Crystals that contain aluminium screened for a target formation energy

Target: formation energy of -0.732 eV/atom, within 0.070 eV/atom, among 12 crystals that contain aluminium. Method r2SCAN, program VASP, one candidate per run.

The table below lists the mean nearest-neighbour distance for each candidate, as obtained in earlier calculations.

| candidate | mean nearest-neighbour distance (Å) |
|---|---|
| Al2In (CdI2 type) | 2.88 |
| Li2AlPd (F-43m) | 2.63 |
| La2ScAlSe6 (Fm-3m) | 2.67 |
| AlGaInSb3 (P3m1) | 2.69 |
| Rb2Al2As2O7 (Imm2) | 1.95 |
| AlInPt (half-Heusler) | 2.68 |
| Ti2AlC (P6_3/mmc) | 2.30 |
| AlInBSb3 (Cm) | 2.46 |
| Ti2Al3 (R-3m) | 2.80 |
| Ba3Al3Si2Ge (R32) | 2.85 |
| Al8Sb3As2P3 (Pm) | 2.44 |
| AlGaAg2S4 (I-42m) | 2.34 |

In earlier results for crystals that contain aluminium, the formation energy is mostly higher where the mean nearest-neighbour distance is larger. This was taken as a guide for the search among crystals that contain aluminium.

Starting with Al2In, a formation energy of 0.185 eV/atom is obtained. The value exceeds the target. A smaller mean nearest-neighbour distance is chosen, that of AlInBSb3 (2.46 Å), giving 0.074 eV/atom. This is too high, so a crystal with a smaller mean nearest-neighbour distance is taken next: Ti2AlC, with 2.30 Å. It gives -0.824 eV/atom. By the linear estimate, the mean nearest-neighbour distance should be about 2.32 Å. Nearest among the remaining crystals: AlGaAg2S4, 2.34 Å, giving -0.745 eV/atom. The crystal sought is therefore this one. No further candidates were examined.